**Target surface energy among films that contain aluminium**

We look among 12 films that contain aluminium for a surface energy of 1.49 J/m² within 0.05 J/m², calculating one candidate after another with PBEsol in SIESTA 5.4.2.

The table lists the mean nearest-neighbour distance of every candidate, as known from earlier calculations.

| candidate | crystal structure | film | mean nearest-neighbour distance (Å) |
|---|---|---|---|
| Li9Al4(001) | C2/m | 10.3 Å | 2.709 |
| LiAlO2(11-20) | R-3m | 4.2 Å | 1.871 |
| Al5Co(001) | P2/m | 6.5 Å | 2.612 |
| Zn2Al5(001) | C2/m | 8.3 Å | 2.686 |
| Al2In(10-10) | CdI2 type | 8.0 Å | 2.783 |
| Al5CoNi4(110) | P4/mmm | 8.0 Å | 2.426 |
| Al2NiRh(110) | P4/mmm | 8.4 Å | 2.472 |
| InAlSb2(11-20) | R3m | 11.1 Å | 2.711 |
| Al2CuAg2(010) | Immm | 3.9 Å | 2.611 |
| AlCo2Si2(0001) | P-3m1 | 13.9 Å | 2.304 |
| Al2RuN3(010) | Pmmn | 8.3 Å | 2.020 |
| LaAlGe(110) | I4_1md | 6.2 Å | 2.681 |

For films that contain aluminium, earlier results link a larger mean nearest-neighbour distance mostly to a lower surface energy. The next candidate is picked accordingly.

First: Al5CoNi4(110), giving 2.06 J/m².

The result is too high. LaAlGe(110), with the larger mean nearest-neighbour distance of 2.681 Å, follows and gives 1.14 J/m².

Linear estimate from the last two results: mean nearest-neighbour distance about 2.584 Å. Closest remaining: Al2CuAg2(010) at 2.611 Å, result 1.46 J/m².

So this crystal is the one sought.